Which of 8 crystals that contain carbon has a mean nearest-neighbour distance of 2.311 Å, within 0.004 Å? We calculate mean nearest-neighbour distance for one candidate at a time, at the SOGGA11 level with VASP.

For every candidate, mean atomic mass is known in advance:

| candidate | structure | mean atomic mass (u) |
|---|---|---|
| V2GeC | P6_3/mmc | 47 |
| TiWSiC | R3m | 68 |
| V2GaC | P6_3/mmc | 46 |
| V2SnC | P6_3/mmc | 58 |
| Si2C | I4_1/amd | 23 |
| ZrWSiC | R3m | 79 |
| TaWSiC | R3m | 101 |
| HfWSiC | R3m | 101 |

Earlier results for crystals that contain carbon indicate that those with a higher mean atomic mass mostly have a larger mean nearest-neighbour distance, which is used to guide the search.

Starting with V2GaC yields 2.222 Å. Since the value is too low, TiWSiC is tried next, having a higher mean atomic mass of 68 u. It yields 2.265 Å. Next is ZrWSiC, whose mean atomic mass of 79 u is higher. Its result is 2.310 Å. The result matches the target of 2.311 Å, so this crystal is the one sought.